## Finding the thickness of a hydrogen-capped film with (10-10) faces that gives Ge (P6_3/mmc) the wanted electron affinity

At which thickness of a hydrogen-capped film with (10-10) faces does the electron affinity of Ge (P6_3/mmc) reach 3.059 eV, within 0.010 eV? To answer this, we ran LDA calculations in CP2K 2026.2. The available runs cover 3.5, 6.9, 10.4 and 13.9 Å, and nothing in between or beyond.

Starting at 13.9 Å, we get 3.216 eV. An extreme setting was tried first. The value there is too high. Only one direction is left open. Setting 10.4 Å is run next. It yields 3.110 eV.

Still short of the target, though moving the right way. Going on to 3.5 Å gives 2.941 eV. The target lies between the results at 3.5 Å and 10.4 Å, so the next run is at 6.9 Å, in between. It gives 3.059 eV. That counts as a match for the target, and the search ends here after four runs.